### Finding the pressure that gives RuMo (WC type) the wanted volume per atom

Goal: find the pressure at which RuMo (WC type) has a volume per atom of 14.601 Å³, give or take 0.020 Å³. Method: rev-vdW-DF2 in CP2K 2026.2. For this check, the available settings are 0, 2.5, 5 and 7.5 GPa, so the answer has to come from one of those.

First run at 0 GPa: 14.721 Å³. The value so far is too high. Since pressure lowers the volume per atom, the next run goes to 2.5 GPa, which gives 14.594 Å³. That is within the tolerance, so the search stops here. For exactly 14.601 Å³, interpolation between the runs gives roughly 2.36 GPa.